# Required strain along [010] under uniaxial stress for a target uniaxial stress in HfTiMo2 (P2/m)

For HfTiMo2 (P2/m), which strain along [010] under uniaxial stress gives a uniaxial stress of -1.65 GPa within 0.20 GPa? Calculations with SevenNet-l3i5 in SevenNet answer this. We can run at -1.6, -0.8, +0.8 and +1.6 % and at no other setting.

At +0.8 %, the first calculation gives 0.86 GPa.

The last result was too high. The next step follows because more stretching needs more tensile stress. It is -0.8 %, which gives -0.86 GPa.

By a straight line through the last two results, the target lies at about -1.53 %. Closest setting: -1.6 %. It gives -1.60 GPa.

That meets the target of -1.65 GPa within the tolerance. No further runs are needed.

Run log, in chronological order:

| strain (%) | uniaxial stress (GPa) |
|---|---|
| 0.8 | 0.86 |
| -0.8 | -0.86 |
| -1.6 | -1.60 |